Goal: a volume per atom of 15.88 Å³ for SrBiO3 (P2_1/c), within 0.05 Å³, by choosing the biaxial strain in the (001) plane. Method: r2SCAN, run in VASP. Only the settings 0, +1.5, +3 and +4.5 % are open to us.

At 0 %, the first run yields 15.56 Å³. At this point the value is too low. A known fact helps here: stretching a crystal usually gives it more volume. It points the search toward +1.5 %. The value for +1.5 % is 15.86 Å³. That result is close enough to the target of 15.88 Å³. The search stops here.